I want to know at which biaxial strain in the (10-10) plane the in-plane stress of Si5Ge7 (P3m1) reaches -4.58 GPa, within 0.70 GPa. I answer this with r2SCAN calculations in GPAW 26.7.0. The available runs cover -3, -1.5, +1.5 and +3 % and nothing in between.

The first run, at -1.5 %, gives -3.16 GPa. At this point the value was too high, and it is known that more stretching needs more tensile stress. Following that, I tried -3 %, which gave -6.43 GPa. I found no setting that works. -3 % and -1.5 % are neighbouring settings, and the target of -4.58 GPa lies between their results, but neither result is within the tolerance. The closer one is -1.5 %, at -3.16 GPa. A straight line between the two results reaches the target at about -2.2 %.